Candidates for a given minimum direct gap from crystals that contain fluorine

This search covers 8 crystals that contain fluorine. The target is a minimum direct gap of 2.96 eV, within 0.10 eV. PBE+D3 calculations in SIESTA 5.4.2 are run for one candidate at a time. The candidates and their formation energies, known from earlier calculations, are shown in the table below.

| candidate | formation energy (eV/atom) |
|---|---|
| CaMgF4 (Cmcm) | -3.80 |
| BaCaBr2F2 (R3m) | -3.29 |
| MgZnPF (P-6m2) | -1.36 |
| CsRbF2 (P4/mmm) | -2.95 |
| CsAgF2 (P4/mmm) | -1.84 |
| CsKF2 (P4/mmm) | -2.92 |
| CsF (rock salt) | -2.98 |
| BaCaI2F2 (R3m) | -3.10 |

Earlier results for crystals that contain fluorine show that those with a higher formation energy mostly have a smaller minimum direct gap. This trend guides the choice of candidates. The first candidate is CsF. Its minimum direct gap comes out as 5.72 eV. Too high, so we move to a higher formation energy. The candidate is CsAgF2, at -1.84 eV/atom. The calculation yields 2.02 eV. Too low, so we move to a lower formation energy. The candidate is CsKF2, at -2.92 eV/atom. The calculation yields 5.19 eV. After three runs, the screening stops without a suitable crystal. The wanted formation energy should lie between -2.92 eV/atom and -1.84 eV/atom, given the results and the rule that guided the search. No candidate left to try falls inside this window. The nearest value came from CsAgF2, with 2.02 eV.